CuCSN (R3m): share of Cu replaced by Cd required for a target lattice parameter a

At what share of Cu replaced by Cd does the lattice parameter a of CuCSN (R3m) come to 3.8137 Å, within 0.0080 Å? This is settled by calculations with PBEsol in the unnamed plane-wave code. Runs could be performed at 0, 6.25, 12.5 and 25 % and at no other settings.

At 12.5 %, the first run yields 3.8284 Å. The value is too high, but one run cannot show the direction. A second run at 0 % gives 3.7574 Å.

Since the target falls between the results at 0 % and 12.5 %, the next run is at 6.25 %, which gives 3.8086 Å. The search thus ends after three runs, the target of 3.8137 Å being met within the tolerance.